# Selecting from crystals that contain cadmium by mean nearest-neighbour distance

Which of 10 crystals that contain cadmium reaches a mean nearest-neighbour distance of 2.8228 Å, within 0.0300 Å? Each candidate is calculated in turn with LDA in SIESTA.

The mean atomic mass of each candidate is already known and is listed below.

```
candidate	structure	mean atomic mass (u)
LiCdPS4	I-4	39.79
MnZnCdTe3	Imm2	102.59
CdGe2SnN4	Cm	54.05
Cd4Pb2Te3Se3	P3m1	123.65
Mg3CdTe2SeS	Pmm2	68.94
SrCdF4	R-3m	46.00
CdSnTeS	R3m	97.69
CdPbS2	Pmmn	95.93
CdSnPb	Fmmm	146.11
CdPbS2	P3m1	95.93
```

In crystals that contain cadmium, as earlier results show, the mean nearest-neighbour distance mostly rises with the mean atomic mass, being larger where the mean atomic mass is higher, and the choice follows this.

Starting with SrCdF4, the result is 2.3294 Å. The result is too low, which points to a higher mean atomic mass. The next candidate is therefore CdSnTeS, with a mean atomic mass of 97.69 u, and it gives 2.8357 Å. This crystal matches the target, and the search ends here.